For WMoSe2S2 (Pm) I wanted the biaxial strain in the (001) plane at which the minimum direct gap reaches 1.405 eV, within 0.010 eV. I searched for it with HSE06@PBE calculations in GPAW. Before these calculations, the crystal structures were relaxed with r2SCAN+D3(BJ). Runs can be done at 0, +1, +2 and +3 % and at no other setting.

My first run was at 0 %. It gave 1.589 eV.

My first run used a setting at one end of the available range, and its value was already too high. That left only the settings on one side, so I ran +2 % next, which gave 1.400 eV.

Since this lies within the tolerance, no further runs were needed. The search took two runs in total.